We have 13 crystals that contain nickel and want one whose density of states near the Fermi level is 0.13 states/eV per atom, give or take 0.02 states/eV per atom. The density of states near the Fermi level is calculated with VASP at the r2SCAN level, one crystal at a time.

From earlier calculations we already know the mean nearest-neighbour distance of each candidate:

| candidate | mean nearest-neighbour distance (Å) |
|---|---|
| MnNiRhPb (F-43m) | 2.7212 |
| Mn2NiCu (R3m) | 2.4104 |
| TiNiGe2 (Pmn2_1) | 2.4390 |
| InNi2Ag (Heusler) | 2.6501 |
| CoNi2Mo2Si4 (P3m1) | 2.3323 |
| Ni2AgGe (Heusler) | 2.5598 |
| NiPt2 (fluorite) | 2.4781 |
| Fe4Co3Ni (Cmmm) | 2.4546 |
| CoNi2Si6 (P-3m1) | 2.2902 |
| NiW (P4/mmm) | 2.6376 |
| HfNi2Sb (P6_3/mmc) | 2.5735 |
| NiPd5Ge3 (Amm2) | 2.4628 |
| CoNiRuSi6 (I4mm) | 2.3194 |

In earlier results for crystals that contain nickel, the mean nearest-neighbour distance and the density of states near the Fermi level mostly rise together, with a larger mean nearest-neighbour distance going with a higher density of states near the Fermi level. This tells us which candidate to pick.

The first candidate is Fe4Co3Ni. Its density of states near the Fermi level comes out as 0.76 states/eV per atom. Since the value is too high, we look for a smaller mean nearest-neighbour distance. CoNi2Si6 has 2.2902 Å, and its result is 0.13 states/eV per atom. This is close enough, so this crystal is our answer after two runs.